The question is at which share of S replaced by Sb the lattice parameter b of Cu3PS4 (Pmn2_1) comes to 6.4423 Å to within 0.0080 Å. It is answered by calculations with r2SCAN in the unnamed plane-wave code. The protocol allows calculations at 0, 3.12, 6.25 and 12.5 % and at no intermediate or further settings.

Starting at 6.25 %, the calculation yields 6.3559 Å.

The value falls short of the target, and one run does not show which way to go, so 12.5 % is tried next. It gives 6.4418 Å.

This meets the target of 6.4423 Å within the tolerance, and the search stops here.